# Finding the biaxial strain in the (001) plane at which Zn2CdHgTe4 (Cm) attains a chosen strain normal to the plane

I sought the biaxial strain in the (001) plane at which the strain normal to the plane of Zn2CdHgTe4 (Cm) reaches 0.752 % within 0.100 %, using Stillinger-Weber calculations in LAMMPS 22 Jul 2025. Calculations can be carried out only at the following settings: -1, -0.5, +0.5 and +1 %.

The initial calculation at −0.5 % resulted in 0.481 %.

Given that a crystal that is stretched in a plane usually gets thinner across it, and that the value so far was too low, the appropriate next setting was −1 %. At this setting I found 0.956 %.

No available setting reached the target. The neighbouring settings −1 % and −0.5 % gave results on either side of 0.752 %, but neither fell within the tolerance. The closer of the two was −1 %, with 0.956 %, and a linear interpolation between them places the target at about −0.79 %.